Which strain along [100] under uniaxial stress puts the transverse strain of CuPdSn8 (C222) at 0.4 %, allowing 0.1 % either way? Runs with PBE in VASP 6.6.1 provide the answer. Runs were possible at a fixed set of values, namely -2.4, -1.2, +1.2 and +2.4 %.

The first run, at −2.4 %, gives 1.0 %. The value stands too high at this point. Because a crystal that is stretched in one direction usually shrinks across it, the right move is clear. The search goes to +1.2 %. There it finds −0.5 %.

The last two runs define a straight line. It hits the target at roughly −1.0 %. At −1.2 %, the nearest setting, the value is 0.4 %. That counts as a match for 0.4 %. The search stops after three runs.